Search among crystals of space group P-3m1 for a crystal with a prescribed density

To find a crystal among 10 crystals of space group P-3m1 with a density of 3.5 g/cm³ (within 0.3 g/cm³), candidates were calculated one after another at the PET-MAD-S 1.6 level using UPET 0.3.1. The previously known mean atomic masses of the candidates are collected in the following table.

```
candidate	mean atomic mass (u)
Ge2PbSe3	98.2
HgPb2Se3	142.0
K3Mg2CdF9	30.0
Al2GaH9	11.1
Cs4CuRhC4	74.6
ZnCu3Pd2	78.1
YGa2N3	45.1
Ca3LaSn2	82.8
WMo2S9	55.4
HfTa2N3	97.1
```

Earlier results for crystals of space group P-3m1 show that those with a higher mean atomic mass mostly have a higher density. This guides the choice among the candidates. We began with Ge2PbSe3, whose density comes out as 6.6 g/cm³. As the result is too high, Cs4CuRhC4 was taken next because of its lower mean atomic mass, 74.6 u, and it gives 4.4 g/cm³. A linear estimate from the last two results places the target near a mean atomic mass of 64.9 u. The closest remaining candidate is WMo2S9, with 55.4 u. It gives 3.6 g/cm³. As this value agrees with 3.5 g/cm³ within the tolerance, this is the crystal sought, and the search ends here.